## Screening crystals of two elements for a wanted value of the density of states near the Fermi level

The density of states near the Fermi level is to be calculated with AM05+SOC in VASP, one crystal at a time, until one of 10 crystals of two elements is found with a value of 0.438 states/eV per atom, within 0.050 states/eV per atom. Before these calculations, the crystal structures had been relaxed with r2SCAN.

The table gives the known mean atomic mass of all candidates.

```json
[
  {"candidate": "Mn3Ga (Cu3Au type)", "mean atomic mass (u)": 58.6},
  {"candidate": "Cu2Pt (cubic Laves)", "mean atomic mass (u)": 107.4},
  {"candidate": "GaRu3 (Cu3Au type)", "mean atomic mass (u)": 93.2},
  {"candidate": "GaFe3 (Cu3Au type)", "mean atomic mass (u)": 59.3},
  {"candidate": "CoNi3 (Cu3Au type)", "mean atomic mass (u)": 58.8},
  {"candidate": "FeNi3 (Cu3Au type)", "mean atomic mass (u)": 58.0},
  {"candidate": "Ni3Pd (Cu3Au type)", "mean atomic mass (u)": 70.6},
  {"candidate": "HfGe2 (Cmcm)", "mean atomic mass (u)": 107.9},
  {"candidate": "Zr3Ga (Cu3Au type)", "mean atomic mass (u)": 85.8},
  {"candidate": "Ni3Sn4 (C2/m)", "mean atomic mass (u)": 93.0}
]
```

Earlier results for crystals of two elements show that those with a higher mean atomic mass mostly have a lower density of states near the Fermi level. This guides the choice of the next candidate.

Candidate 1 is Mn3Ga, giving 1.168 states/eV per atom.

The result lies above the target, which points to a higher mean atomic mass. The next candidate is Ni3Sn4, with 93.0 u, and it gives 0.420 states/eV per atom.

This value satisfies the tolerance, and the search among the crystals stops with this one.